Target: a maximum zone-centre phonon frequency without LO shift of 447 cm⁻¹ for Cs2YAgF6 (Fm-3m), within 1 cm⁻¹. Parameter: biaxial strain in the (110) plane. Method: PBE in the unnamed code. Only the settings 0, +1.5, +3 and +4.5 % can be run.

The search starts at 0 %, with a result of 464 cm⁻¹. Run 1 was made at an extreme setting. Its result exceeds the target, which leaves the settings on one side as the only candidates. +3 % follows and yields 453 cm⁻¹. A straight line through the last two points meets the target at about +4.6 %, so the next run is at +4.5 %, the nearest available setting. It gives 447 cm⁻¹. This meets the target of 447 cm⁻¹ within the tolerance, and the search stops here.